**Volume per atom among crystals that contain barium**

Among 12 crystals that contain barium, the target is a volume per atom of 12.8 Å³ to within 0.7 Å³. Calculations use SevenNet-l3i5 in SevenNet and treat one candidate at a time. Known values of mean atomic mass for all candidates:

\begin{tabular}{lrr}
\hline
candidate & structure & mean atomic mass (u) \\
\hline
Ba2ScTaO6 & Pmm2 & 59.7 \\
K2Ba3Sr3 & R3m & 94.1 \\
Ba2LaTaO6 & P4/mmm & 69.1 \\
BaPtSb & P-6m2 & 151.4 \\
BaZn2Ga2 & P4/nmm & 81.5 \\
BaSr2Ti3O9 & P-3m1 & 40.0 \\
BaCaNb2O6 & P4mm & 45.9 \\
BaLaCuBO5 & P4bm & 47.8 \\
BaAl2SnO6 & R32 & 40.6 \\
Ba3TaRu2O9 & P4/mmm & 62.6 \\
Ba3TiNb2O9 & P-3m1 & 52.6 \\
BaNbO3 & cubic perovskite & 55.6 \\
\hline
\end{tabular}

Among crystals that contain barium, a higher mean atomic mass has mostly gone with a larger volume per atom in earlier results, and the search uses this as a guide.

First, BaPtSb is calculated. Its volume per atom is 30.3 Å³.

Above target, so the search moves to K2Ba3Sr3, with a lower mean atomic mass (94.1 u), and obtains 59.3 Å³.

For K2Ba3Sr3, the rule of thumb fails: the result moved away from the target. The mean atomic mass alone does not settle the matter, so the search goes on. Since the value is above the target, the next candidate has a lower mean atomic mass: BaSr2Ti3O9 at 40.0 u, giving 12.6 Å³.

With this result the crystal in question is found, after three runs.